Target: mean nearest-neighbour distance of 2.8714 Å, tolerance 0.0500 Å. Candidates: 9 crystals that contain potassium. Method: MACE-MPA-0. Program: MACE 0.3.16. Calculations are made one candidate at a time. The following table gives the mean atomic mass of every candidate, which is available in advance.

```
candidate  structure  mean atomic mass (u)
RbKNb2O6        Pma2                    41
CsKI2          P-3m1                   106
K3NaCr2O8      P-3m1                    27
CsKFe4As4       Cmmm                    70
KYSn2O6       P4/mmm                    46
K2PbO2          Immm                    63
K2BrCl          R-3m                    48
RbKNb2O6      P4/mmm                    41
KIO4           F-43m                    38
```

Selection rule, valid for crystals that contain potassium: a higher mean atomic mass mostly indicates a larger mean nearest-neighbour distance, according to earlier results. The first candidate is KYSn2O6. Its mean nearest-neighbour distance is 2.1925 Å. Below target. Selecting a higher mean atomic mass: CsKFe4As4, mean atomic mass 70 u, result 2.5715 Å. Since the value falls short of the target, the search moves to a higher mean atomic mass. CsKI2, at 106 u, gives 3.7037 Å. The search ends here without a candidate. According to the rule that guided it and the values computed so far, the wanted crystal would have a mean atomic mass from 70 u to 106 u, and none of the candidates not yet computed lies in that interval. Of the crystals computed, CsKFe4As4 came closest, at 2.5715 Å.